The question is which of 14 crystals of space group P-43m that contain sulfur reaches a shear modulus of 19.2 GPa, to within 0.9 GPa. Each candidate is calculated separately with PET-OMat-S, using UPET. From earlier calculations, the volume per atom of every candidate is already known:

| candidate | volume per atom (Å³) |
|---|---|
| Li3NbS4 | 28.20 |
| Y3BePS4 | 22.72 |
| Cd4TeS3 | 28.53 |
| Hg4TeS3 | 29.37 |
| Li3CrS4 | 25.97 |
| Hg4SeS3 | 27.92 |
| Cd4SeS3 | 27.05 |
| Zn3CdS4 | 21.60 |
| Zn4SeS3 | 21.02 |
| MgCd3S4 | 25.35 |
| Na3CaYS4 | 27.53 |
| Mg3CdS4 | 23.83 |
| Mg4Se3S | 25.95 |
| ZnCd3S4 | 24.54 |

To decide which candidate to try, we use what is known about crystals of space group P-43m that contain sulfur. Earlier results show that those with a larger volume per atom mostly have a lower shear modulus. Starting with Mg4Se3S, we obtain 16.0 GPa. The value is short of the target, so a crystal with a smaller volume per atom comes next. For ZnCd3S4, with 24.54 Å³, the result is 21.4 GPa. Linear estimate: a volume per atom of about 25.11 Å³. Nearest candidate left: MgCd3S4, with 25.35 Å³. Result: 18.4 GPa. This result is within the tolerance, so this is the crystal being sought.